This entry records the search for the biaxial strain in its plane at which the ionisation energy of InTe (single layer) reaches 5.375 eV, within 0.008 eV. Each run is a PBE calculation performed in VASP 6.6.1. Calculations are available only at the following settings: -2, -1, 0, +1 and +2 %.

Starting at 0 %, the value obtained is 5.414 eV.

The value is too high, and one run alone does not indicate how the setting should change. A second calculation at -2 % yields 5.501 eV.

From the last two runs, a linear estimate puts the target at about +0.9 %. Of the settings available, +1 % lies closest, and there the result is 5.379 eV.

This value meets the target of 5.375 eV within the tolerance, which concludes the search.